Among 16 crystals that contain cobalt, a crystal is sought whose shear modulus equals 70 GPa, within 3 GPa. Each candidate is calculated in turn with MACE-MPA-0 in MACE.

Earlier calculations give the volume per atom of each candidate, as listed below.

| candidate | structure | volume per atom (Å³) |
|---|---|---|
| Y2AlCoO6 | P-6m2 | 12.4 |
| Mn3GaCo4 | I4_1/amd | 11.9 |
| Fe2Co6Ni6PdPt | I4mm | 11.8 |
| Al3Co | R-3m | 14.2 |
| Mn2Fe3Co3 | Pmmm | 11.6 |
| CoCu2 | I4/mmm | 11.6 |
| CoNiB2 | Pmn2_1 | 7.9 |
| Co8RhRu | P3m1 | 11.7 |
| CoNiIrSi6 | Imm2 | 14.0 |
| CoIrGe | P6_3/mmc | 13.1 |
| Ga4Co | Im-3m | 16.9 |
| Co3PdSi2Ge2 | Pm | 13.2 |
| Co4GeSn | P-6m2 | 12.7 |
| NbAlCo2 | P4/mmm | 13.0 |
| ZnCoTe2 | P-4m2 | 27.0 |
| CoIr2Si6 | P-3m1 | 14.8 |

Among crystals that contain cobalt, a larger volume per atom has mostly gone with a lower shear modulus in earlier results. The choice of candidate follows this.

First in line is NbAlCo2. Its calculated shear modulus is 87 GPa. Too high a result leads to Al3Co, a candidate with a larger volume per atom (14.2 Å³). The calculation gives 42 GPa. The last two results, on a straight line, point to a volume per atom near 13.5 Å³. Among the candidates not yet calculated, Co3PdSi2Ge2 (13.2 Å³) lies nearest and gives 72 GPa. With this value inside the tolerance, the search is complete after three runs.